We looked for a net spin moment per atom of 0.713 μB, within 0.040 μB, among 9 crystals of space group Cmmm. One candidate at a time was calculated with LDA in GPAW. All structures were first relaxed with PBEsol, a method other than the one used here.

The density of states near the Fermi level of each candidate is known from earlier calculations and is listed below.

<table>
<tr><th>candidate</th><th>DOS within 0.2 eV of the Fermi level (states/eV per atom)</th></tr>
<tr><td>NbVSe4</td><td>0.75</td></tr>
<tr><td>MnPd5</td><td>1.25</td></tr>
<tr><td>MnPt5</td><td>1.13</td></tr>
<tr><td>Mn2AlB2</td><td>0.69</td></tr>
<tr><td>CoAg</td><td>1.27</td></tr>
<tr><td>MnCuF4</td><td>0.44</td></tr>
<tr><td>MnCo2Pt5</td><td>1.20</td></tr>
<tr><td>Mn2GaB2</td><td>0.75</td></tr>
<tr><td>MnNi5</td><td>1.36</td></tr>
</table>

For crystals of space group Cmmm, earlier results indicate that the net spin moment per atom is mostly larger where the density of states near the Fermi level is higher. The choice of candidates follows this trend. For the first candidate, MnCo2Pt5, the net spin moment per atom came out as 1.003 μB. The value was too high. The next candidate, NbVSe4, has a lower density of states near the Fermi level of 0.75 states/eV per atom, and it gave 0.005 μB. From the last two results, a linear estimate puts the target at a density of states near the Fermi level of roughly 1.07 states/eV per atom. Among those left, MnPt5 is nearest with 1.13 states/eV per atom. It yielded 0.722 μB. It is therefore the crystal that was looked for. The search required three runs.